Here is the search for a band gap of 1.405 eV, within 0.050 eV, among 12 crystals of space group Pm. Each candidate was calculated in turn with GLLB-SC in GPAW 26.7.0. For the geometries, I used structures relaxed with rVV10. Below is the mean atomic mass of each candidate, which was known beforehand.

| candidate | mean atomic mass (u) |
|---|---|
| WMoO6 | 47 |
| GeSnSeS | 76 |
| Ge2SnPbSe2S2 | 87 |
| W4Te7Se | 142 |
| Ge2SnPbS4 | 75 |
| Ge3SnTeSe3 | 88 |
| SnPb3TeSe3 | 138 |
| Ge4Se3S | 70 |
| Ge2SnPbSe4 | 98 |
| Mo4Te7Se | 113 |
| Ge2SeS | 64 |
| Sn4Se3S | 93 |

Earlier results for crystals of space group Pm show that those with a higher mean atomic mass mostly have a smaller band gap, so I used that to guide the choice.

First up was Ge2SnPbS4, with a result of 1.928 eV. That is too high, so the next candidate needed a higher mean atomic mass: Ge2SnPbSe4, with 98 u. It gave 1.403 eV. This one fits, and the search ended after two runs.